Using PET-MAD-S 1.6 in UPET, we calculate the maximum zone-centre phonon frequency without LO shift of 15 crystals of four elements one at a time until one reaches 661.69 cm⁻¹, within 20.00 cm⁻¹.

For each candidate, the table below lists the bulk modulus obtained in earlier calculations.

| candidate | structure | bulk modulus (GPa) |
|---|---|---|
| Ti4PdPt3Sn4 | P-43m | 132.37 |
| HfTa2WC4 | R3m | 262.08 |
| MgZn6HgS8 | P3m1 | 69.35 |
| ScAl4InN6 | Cm | 180.60 |
| Cd3TeSeS | P3m1 | 46.16 |
| Zn2SnPCl3 | P4/mmm | 54.40 |
| ZrHfAs2P2 | Pm | 114.23 |
| CsTlBrF | P4mm | 14.99 |
| Al2Ga3Sb2As3 | Imm2 | 58.82 |
| Mg2Hg2TeSe3 | P3m1 | 43.96 |
| AlIn2SbAs2 | Imm2 | 54.18 |
| Ga3In2AuSb6 | P3m1 | 48.09 |
| Al2GaIn2As5 | R3m | 61.56 |
| Y2ScInN4 | I-4m2 | 174.49 |
| GaInBiAs | R3m | 47.14 |

Earlier results give a useful pointer here: among crystals of four elements, those with a higher bulk modulus tend, in most cases, to have a higher maximum zone-centre phonon frequency without LO shift as well.

We begin with Ga3In2AuSb6, for which the calculation gives 215.41 cm⁻¹.

This is too low, so a crystal with a higher bulk modulus is chosen next: HfTa2WC4, with a bulk modulus of 262.08 GPa. It gives 660.47 cm⁻¹.

This crystal is therefore the one being looked for, and the search stops.